Determination of the pressure that yields a prescribed volume per atom in NbPbNO2 (P4/mmm)

The pressure at which the volume per atom of NbPbNO2 (P4/mmm) reaches 12.905 Å³, within 0.030 Å³, is sought here by calculations with PBEsol in VASP. The settings considered here are restricted to 0, 3, 6 and 12 GPa.

Starting at 3 GPa, the calculation gives 13.014 Å³. It is known that pressure lowers the volume per atom. With the current value too high, the calculation was therefore repeated at 12 GPa, which yielded 12.523 Å³. From a straight line through the two most recent results, the target is expected at about 5.0 GPa. The run is made at 6 GPa, the nearest available setting, and gives 12.839 Å³. No setting was found that meets the target. The results for 3 GPa and 6 GPa, which are adjacent, enclose 12.905 Å³, yet both lie outside the tolerance. The nearest value, 12.839 Å³, is obtained with 6 GPa, and a straight line between the two results reaches the target at roughly 4.9 GPa.